The question is at which biaxial strain in its plane the mean nearest-neighbour distance of In2TeSe (single layer) equals 2.738 Å, to within 0.001 Å. It is answered by r2SCAN calculations carried out in VASP. Runs are available only at the following settings: -1, 0, +1 and +2 %.

The first run is made at −1 % and gives 2.729 Å. As stretching a crystal usually moves its atoms apart, a value that is too low indicates on which side to continue. The next run uses +1 % and yields 2.746 Å. From a linear estimate the target lies at about +0.1 %. At 0 %, the nearest available setting, the value is 2.738 Å. This value lies within the tolerance around the target of 2.738 Å, so the search stops here.

The table records each run in the sequence in which it was performed.

```
strain (%),mean nearest-neighbour distance (Å)
-1,2.729
1,2.746
0,2.738
```